We search 11 films that contain oxygen for an electron affinity of 1.381 eV, within 0.200 eV, and calculate the electron affinity for one candidate at a time with LAK in VASP. We first relax all structures with PBEsol and then carry out the calculations on them. The following table shows the band gap of the candidates, which earlier calculations provide.

<table>
<tr><th>candidate</th><th>crystal structure</th><th>film</th><th>band gap (eV)</th></tr>
<tr><td>LiCuO2(100)</td><td>C2/m</td><td>12.5 Å</td><td>0.74</td></tr>
<tr><td>Si4SbN3O2(110)</td><td>–</td><td>9 Å, Sb at the surface</td><td>0.84</td></tr>
<tr><td>TiGe2O6(001)</td><td>C2</td><td>11.6 Å</td><td>4.21</td></tr>
<tr><td>ZrHfO4(001)</td><td>P2_1</td><td>10.5 Å</td><td>2.55</td></tr>
<tr><td>MgPbO2(100)</td><td>P4/nmm</td><td>4.0 Å</td><td>2.03</td></tr>
<tr><td>LiBeBO3(010)</td><td>P-1</td><td>11.9 Å</td><td>5.21</td></tr>
<tr><td>LaCuSeO(100)</td><td>P4/nmm</td><td>6.0 Å</td><td>1.14</td></tr>
<tr><td>SrCO3(001)</td><td>Pnma</td><td>4.2 Å</td><td>4.38</td></tr>
<tr><td>Ti2SeO3(101)</td><td>–</td><td>10 Å, Se at the surface</td><td>1.26</td></tr>
<tr><td>SiGeO4(110)</td><td>C222_1</td><td>15.0 Å</td><td>5.01</td></tr>
<tr><td>Ta2O5(110)</td><td>Cmmm</td><td>11.1 Å</td><td>3.08</td></tr>
</table>

Earlier results for films that contain oxygen show that those with a larger band gap mostly have a smaller electron affinity. I use this to guide the choice.

Our first calculation treats Ti2SeO3(101) and gives an electron affinity of 5.473 eV. To bring the result down, we look for a crystal with a larger band gap. SiGeO4(110), at 5.01 eV, gives 3.696 eV. This is above the target, so we pick a crystal with a larger band gap next: LiBeBO3(010), with a band gap of 5.21 eV. It gives 1.254 eV. This matches 1.381 eV within the tolerance, so the search ends here after three runs.